# Selecting among mercury-doped crystals by maximum gap near the Fermi level

Which of the 12 mercury-doped crystals has a maximum gap near the Fermi level of 0.574 eV? A result within 0.070 eV is accepted, and the maximum gap near the Fermi level is obtained for each candidate separately from PBEsol calculations in Quantum ESPRESSO. Earlier calculations provide the change in volume per atom for every candidate, as given in the following table.

| candidate | crystal structure | defect | change in volume (%) |
|---|---|---|---|
| AlGaInP3 | P3m1 | Hg-doped, cell of 36 atoms | 0.8 |
| TiInF4 | P-43m | Hg-doped, cell of 24 atoms | 8.1 |
| BPS4 | I-4 | Hg-doped, cell of 30 atoms | 5.5 |
| Sc3InN4 | P2/c | Hg-doped, cell of 32 atoms | 0.6 |
| AlBP2 | P-4m2 | Hg-doped, cell of 32 atoms | 0.5 |
| Zn5Te4Se | R3m | Hg-doped, cell of 40 atoms | 1.1 |
| CaAgPO4 | Cmcm | Hg-doped, cell of 28 atoms | 1.9 |
| AlGaIn3P5 | R3m | Hg-doped, cell of 40 atoms | 0.7 |
| Al2GaSb3 | P3m1 | Hg-doped, cell of 36 atoms | 0.7 |
| GaAlP2 | P-4m2 | Hg-doped, cell of 32 atoms | 1.2 |
| Al2GaInAs3P | Amm2 | Hg-doped, cell of 32 atoms | 1.0 |
| ZnIn2Se4 | I-4 | Hg-doped, cell of 35 atoms | -0.7 |

The selection is guided by earlier results for mercury-doped crystals, in which a larger change in volume per atom mostly accompanies a larger maximum gap near the Fermi level.

The first candidate is Hg-doped Al2GaInAs3P, and its maximum gap near the Fermi level is found to be 0.364 eV. Since the result falls short of the target, the next candidate should have a larger change in volume per atom. Hg-doped CaAgPO4 is chosen (1.9 %), and 1.411 eV is obtained. Drawing a straight line through the two most recent results places the target near a change in volume per atom of 1.2 %. The candidate closest to this is Hg-doped GaAlP2 (1.2 %), which yields 1.397 eV. The value lies above the target. A candidate with a smaller change in volume per atom is therefore needed, and Hg-doped Zn5Te4Se, with 1.1 %, is calculated, giving 0.532 eV. This result is within the tolerance of the target, so the search among the crystals is complete.